### The change in volume per atom of point defects in crystals that contain arsenic compared with a target value

Among 14 point defects in crystals that contain arsenic, the question is which has a change in volume per atom of -1.3 %, within 0.2 %. To answer it, candidates are calculated in turn with r2SCAN in VASP. For each candidate, the distance to the site's neighbours is already known from previous calculations:

```
candidate	crystal structure	defect	mean distance to neighbours (Å)
GaInAsN	P3m1	Pb-doped, cell of 36 atoms	2.4991
Al2Ga3As2P3	Cm	Ni-doped, cell of 30 atoms	2.2790
AlInAs2	R3m	7.14% Sn	2.6883
InBBiAs	R3m	25% Se	2.4035
GaIn3As4	R3m	Pb-doped, cell of 32 atoms	2.7806
AlInSbAs	Pm	Sn-doped, cell of 32 atoms	2.7922
AlIn2Sb2As	P3m1	25% Cd	2.7150
ZnGeAs2	I-42d	25% Cu	2.3581
Al3Ga2As5	R3m	Pb-doped, cell of 30 atoms	2.7599
In6SbAs5	P3m1	16.7% Cd	2.6636
PdAs2	Pa-3	P-doped, cell of 24 atoms	2.4235
Al4BSbAs4	Cm	12.5% Zn	2.4382
In3SbAsP	Pm	Te-doped, cell of 24 atoms	2.9081
Sr4As2O	I4/mmm	Te-doped, cell of 35 atoms	3.4917
```

Within point defects in crystals that contain arsenic, the change in volume per atom has mostly been larger where the distance to the site's neighbours is larger, according to earlier results. This rule, limited to point defects in crystals that contain arsenic, steers the choice of candidates.

The first candidate is InBBiAs with 25% Se, with a change in volume per atom of 0.0 %.

That is too high, so the next candidate has a smaller distance to the site's neighbours: Ni-doped Al2Ga3As2P3, with 2.2790 Å. It gives -1.3 %.

That is within the tolerance of the target, and this crystal is the one we wanted.